**Dependence of the ionisation energy of CuF2 (single layer) on biaxial strain in its plane**

Calculations with PBE+U+D3(BJ) in GPAW are used to determine the biaxial strain in its plane at which CuF2 (single layer) has an ionisation energy of 9.04 eV, within 0.01 eV. Calculations are available only at 0, +1, +2 and +4 %, so the question can be answered only for these settings.

A first calculation is made at 0 % and gives 9.11 eV. Because the opening run at the extreme end of the range already produced a value above the target, the search could move in one direction only. At +1 % the result was 9.10 eV. Since the last step did not go far enough, the setting is moved further in the same direction, to +2 %, where the result is 9.05 eV. In total three runs were needed, as this result falls within the tolerance.

In order of execution, the runs are summarized in the table below.

| strain (%) | ionisation energy (eV) |
|---|---|
| 0 | 9.11 |
| 1 | 9.10 |
| 2 | 9.05 |